In2CuGeO6 (P-6m2): adjusting the biaxial strain in the (0001) plane to obtain a set in-plane stress

The question was at which biaxial strain in the (0001) plane In2CuGeO6 (P-6m2) would have an in-plane stress of 2.057 GPa, to within 0.500 GPa. Calculations with PBEsol in VASP 6.6.1 were used to answer it. We were able to run the calculations at -2.4, -1.2, +1.2 and +2.4 % and at no other settings.

I started at -2.4 %, which gave -5.833 GPa.
At this point the value was too low. From physics, more stretching needs more tensile stress. Following this, +1.2 % was run next and gave 2.390 GPa.
Since this lay within the tolerance, no further runs were needed, and two runs had been made in total.
From an interpolation between the runs, exactly 2.057 GPa would be reached at about +1.05 %.